Using LAMMPS with EAM, we search for the biaxial strain in the (001) plane at which the volume per atom of TaW (Cmmm) equals 16.768 Å³ within 0.030 Å³. The set of available settings is limited to -1.2, 0, +1.2 and +2.4 %.

We start at -1.2 %, which gives 16.535 Å³. The value so far is too low. Since stretching a crystal usually gives it more volume, the next setting should be 0 %, which gives 16.765 Å³. As this falls within the tolerance, we stop the search, having made two runs in total.